The substitution energy of 13 gallium-doped crystals is calculated one candidate at a time, with PBE in Quantum ESPRESSO, until one comes within 0.1 eV of -0.7 eV.

The table below lists the change in volume per atom of each candidate as obtained in earlier calculations.

```
candidate  crystal structure                      defect  change in volume (%)
Zr2Au                 I4/mmm  Ga-doped, cell of 27 atoms                -0.117
Ge2SiN4                   Cc  Ga-doped, cell of 28 atoms                 0.795
ZnHgTeS                 Pmm2  Ga-doped, cell of 32 atoms                 0.957
Co2SiO4               spinel  Ga-doped, cell of 28 atoms                 1.954
AlRh               CsCl type  Ga-doped, cell of 32 atoms                 1.082
Si3N4                 P6_3/m  Ga-doped, cell of 28 atoms                 2.392
Cu2ZnSnS4                I-4  Ga-doped, cell of 32 atoms                -1.829
Sn5C3                  P-43m  Ga-doped, cell of 32 atoms                -1.533
ZrMnO3                   R3c  Ga-doped, cell of 40 atoms                -0.440
SiC                   P6_3mc  Ga-doped, cell of 32 atoms                 1.258
CdAl2O4               spinel  Ga-doped, cell of 56 atoms                -0.618
AlRu2Mo              Heusler  Ga-doped, cell of 32 atoms                 0.124
NiSi2               fluorite  Ga-doped, cell of 24 atoms                 0.398
```

The choice was guided by a trend found in earlier results for gallium-doped crystals: where the change in volume per atom is larger, the substitution energy is mostly higher as well.

Ga-doped Si3N4 is calculated first and gives 3.5 eV. The value exceeds the target. The next candidate therefore has a smaller change in volume per atom: Ga-doped Sn5C3, at -1.533 %, which gives -0.6 eV. Its value lies within the tolerance, and it is thus the crystal sought.